Which of the crystals that contain selenium has the minimum direct gap we want

Out of 11 crystals that contain selenium, we look for one with a minimum direct gap of 0.20 eV, within 0.04 eV, and compute the minimum direct gap one candidate at a time with r2SCAN+D3(BJ) in GPAW. We don't relax the structures in these runs. That step uses PBEsol, a different method, and happens first.

Here is the mean atomic mass for all the candidates, known before we begin:

| candidate | structure | mean atomic mass (u) |
|---|---|---|
| TeSe | P1 | 103.3 |
| ZnCdTeSe | P3m1 | 96.1 |
| Mg5TeSe4 | Imm2 | 56.5 |
| Zn2SeS | P-4m2 | 60.4 |
| In2SeS | Pmn2_1 | 85.2 |
| BaSe2 | I4/mmm | 98.4 |
| NaBiSe2 | R3m | 97.5 |
| ZnCdSeS | P3m1 | 72.2 |
| CdSe | wurtzite | 95.7 |
| Mg2HgSeS2 | P3m1 | 65.4 |
| ZnCd2SeS2 | I-4m2 | 72.2 |

We lean on a trend from earlier results. In crystals that contain selenium, the ones with a higher mean atomic mass mostly show a smaller minimum direct gap, and that tells us where to look.

Our first calculation, for CdSe, gives a minimum direct gap of 1.13 eV. Too high. We move to a higher mean atomic mass and take TeSe, whose mean atomic mass is 103.3 u. It gives 0.21 eV. Here we find it: this is the crystal we are after.